This search uses AM05 in SIESTA 5.4.2 to find the strain along [100] under uniaxial stress at which Si5Ge6Sn (Pmm2) reaches a minimum direct gap of 0.265 eV within 0.008 eV. Before these calculations, the structures had been relaxed with another method, PBEsol. The calculations can only be run at the following settings: -1.5, -1, -0.5 and 0 %.

A first run at -0.5 % returns 0.285 eV.

The value is above the target. With only one point we cannot yet say in which direction to move, so we try 0 % next and get 0.315 eV.

Drawing a straight line through the last two results, we expect the target near -0.83 %. We take the closest setting we can, -1 %, and get 0.244 eV.

We were not able to reach the target within the tolerance. It lies between the results for -1 % and -0.5 %, two neighbouring settings, and no setting exists between them. The best we can report is -0.5 %, with 0.285 eV. A linear estimate places the target of 0.265 eV at about -0.74 %.

Here are the same runs again as a table, in the order in which they were made.

```json
[
  {"strain (%)": -0.5, "minimum direct gap (eV)": 0.285},
  {"strain (%)": 0, "minimum direct gap (eV)": 0.315},
  {"strain (%)": -1, "minimum direct gap (eV)": 0.244}
]
```